Screening of crystals that contain antimony for a target Young's modulus

The objective was a Young's modulus of 76.57 GPa, within 4.00 GPa, from one of 12 crystals that contain antimony. Candidates were calculated one after another in UPET 0.3.1 with PET-OMAD-S.

The table below records the mean nearest-neighbour distance of each candidate, as obtained in earlier calculations.

| candidate | structure | mean nearest-neighbour distance (Å) |
|---|---|---|
| AlIn4SbAs4 | I-4 | 2.572 |
| In4B2Sb3P3 | P3m1 | 2.384 |
| Al4Ga2Sb3As3 | Cm | 2.507 |
| Mg2Ag2BiSb | P-4m2 | 2.827 |
| AlGaIn2Sb4 | Pmm2 | 2.706 |
| Al2B4Sb2As3P | Cm | 2.163 |
| Ga7Sb3As4 | R3 | 2.497 |
| BaSbCl | Cc | 2.898 |
| AuSbS2 | R-3m | 2.685 |
| Sc2SbP | P4/mmm | 2.777 |
| In2SbAs | Pmn2_1 | 2.681 |
| LaRu3SiSb | P-6m2 | 2.623 |

Earlier results for crystals that contain antimony showed that those with a larger mean nearest-neighbour distance mostly had a lower Young's modulus. This trend was used to choose the next candidate.

The search started with AuSbS2, which gave 29.81 GPa. With the result too low, the search moved to a smaller mean nearest-neighbour distance: Ga7Sb3As4 (2.497 Å), which gave 84.90 GPa. A linear estimate from the last two results placed the target near a mean nearest-neighbour distance of 2.525 Å. The closest remaining candidate, Al4Ga2Sb3As3 at 2.507 Å, returned 78.54 GPa. The result met the target of 76.57 GPa within the tolerance, so this was the crystal being sought.